Which of 9 crystals of space group I4/mmm has a maximum zone-centre phonon frequency without LO shift of 333.99 cm⁻¹, within 30.00 cm⁻¹? I calculate the maximum zone-centre phonon frequency without LO shift with r2SCAN in VASP, one candidate at a time. I start from the mean nearest-neighbour distance of each candidate, known from earlier calculations:

| candidate | mean nearest-neighbour distance (Å) |
|---|---|
| AlRh2 | 2.53 |
| Y2Al3N5 | 1.98 |
| As2SeO2 | 2.29 |
| Cr2Al | 2.44 |
| Cr2Ga | 2.44 |
| Hf2Cu | 2.83 |
| BaO2 | 1.89 |
| Cr2In | 2.52 |
| GaAu2 | 2.79 |

Earlier results for crystals of space group I4/mmm show that those with a larger mean nearest-neighbour distance mostly have a lower maximum zone-centre phonon frequency without LO shift. I use this to guide my choice.

The first candidate is Cr2Al. Its maximum zone-centre phonon frequency without LO shift comes out as 405.11 cm⁻¹.

The result lies above the target. Next I take Cr2In, with a larger mean nearest-neighbour distance of 2.52 Å, and obtain 353.87 cm⁻¹.

This candidate is the one I wanted, found after two runs.